How to set the biaxial strain in the (0001) plane so that NaInS2 (R-3m) reaches a chosen mean nearest-neighbour distance

To find the biaxial strain in the (0001) plane that brings the mean nearest-neighbour distance of NaInS2 (R-3m) to 2.755 Å (within 0.002 Å), I ran a series of PBE calculations with GPAW. Only the following settings are available for the runs: -1.2, 0, +1.2 and +2.4 %.

A first calculation at 0 % comes out at 2.727 Å. The value so far is too low. Since stretching a crystal usually moves its atoms apart, the next setting to try is +1.2 %, and that gives 2.741 Å.

The linear estimate through the last two runs is about +2.4 %. Running the nearest setting, +2.4 %, gives 2.755 Å. That is within the tolerance, so the search stops here.